## Searching crystals that contain tin for a wanted maximum zone-centre phonon frequency without LO shift

The task: find, among 10 crystals that contain tin, one with a maximum zone-centre phonon frequency without LO shift of 1068.7 cm⁻¹, to within 20.0 cm⁻¹. Each candidate is calculated separately with SevenNet-l3i5 in SevenNet. The table lists the mean nearest-neighbour distance for each candidate. These values come from earlier calculations.

| candidate | structure | mean nearest-neighbour distance (Å) |
|---|---|---|
| SnSiO3 | Cm | 1.807 |
| Cu6PdSn | P4/mmm | 2.644 |
| BaCaSn2O6 | Amm2 | 2.174 |
| NiPd2Sn | P4/mmm | 2.796 |
| Ag2PdSn | Pm | 2.877 |
| Zn2Sn2SeS3 | P3m1 | 2.510 |
| Si5SnC6 | P31m | 1.911 |
| Si3Sn4C | P3m1 | 2.418 |
| CaZrCu2Sn2 | R3m | 2.699 |
| Ni3Sn2Sb | P6/mmm | 2.652 |

We use a trend from earlier results. In crystals that contain tin, the maximum zone-centre phonon frequency without LO shift is mostly lower when the mean nearest-neighbour distance is larger.

First candidate: Ag2PdSn. Result: 153.3 cm⁻¹. This is too low. So the next crystal should have a smaller mean nearest-neighbour distance. We take SnSiO3, with mean nearest-neighbour distance 1.807 Å. It gives 1061.0 cm⁻¹. This crystal meets the target of 1068.7 cm⁻¹. The search ends after two runs.